## GeSnO4 (Cmmm): strain along [010] under uniaxial stress required for a given minimum optical phonon frequency

For GeSnO4 (Cmmm), which strain along [010] under uniaxial stress gives a minimum optical phonon frequency of 122.02 cm⁻¹ within 0.70 cm⁻¹? Calculations with SevenNet-l3i5 in SevenNet decide. The admissible settings are -3, -1.5, 0, +1.5 and +3 %, and no others.

The first run is at -1.5 % and gives 119.12 cm⁻¹.

Below the target, with no direction known from a single run. Run 2, at -3 %: 114.33 cm⁻¹.

The linear estimate is about -0.6 %, and the nearest setting available is 0 %. It gives 122.48 cm⁻¹.

That meets the target of 122.02 cm⁻¹ within the tolerance, so no further run is needed.